**Matching a target bulk modulus within a set of crystals of space group Pm-3m**

Our question is which of 11 crystals of space group Pm-3m has a bulk modulus of 252 GPa, allowing a tolerance of 9 GPa. We calculate the bulk modulus with CHGNet 0.3.0 in the chgnet package, one candidate after another. Before we start, it helps to look at what earlier calculations tell us. The following table gives the volume per atom for each candidate.

\begin{tabular}{lr}
\hline
candidate & volume per atom (Å³) \\
\hline
Ca3PbO & 23.42 \\
KNa3H4 & 15.68 \\
Mg3CdO4 & 10.97 \\
LaRh3B & 15.79 \\
Ba3PbO & 34.21 \\
Hf4C3N & 12.32 \\
NdRh3B & 15.51 \\
Hf4CN3 & 11.88 \\
HfRh3B & 14.07 \\
CeRh3B & 15.28 \\
MgCd3O4 & 12.87 \\
\hline
\end{tabular}

Earlier results for crystals of space group Pm-3m show that those with a larger volume per atom mostly have a lower bulk modulus, and we can use this to guide our choice.

For CeRh3B, the first candidate, the result is 205 GPa. This is too low, so we next try a crystal with a smaller volume per atom: Hf4CN3, whose volume per atom is 11.88 Å³. It gives 258 GPa. That is close enough to 252 GPa, which makes this crystal the one we wanted. We needed two runs to find it.